At which strain along [010] under uniaxial stress does the band gap of Ba2SrTi3O9 (Cmmm) come to 1.68 eV, within 0.01 eV? I used PBE calculations in the unnamed plane-wave code to find out. My runs can be set up at -3.6, -2.4, -1.2 and 0 % and nowhere else.

My first run was at 0 %, and the result is 1.79 eV.
The first run was at an extreme setting and gave a value that was too high. Only settings on one side of it remain, so I continued with −2.4 %, which gives 1.73 eV.
Drawing a straight line through the last two points puts the target at about −4.4 %. At −3.6 %, the closest available setting, the result is 1.68 eV.
The result meets the target of 1.68 eV within the tolerance, so the search ends after three runs.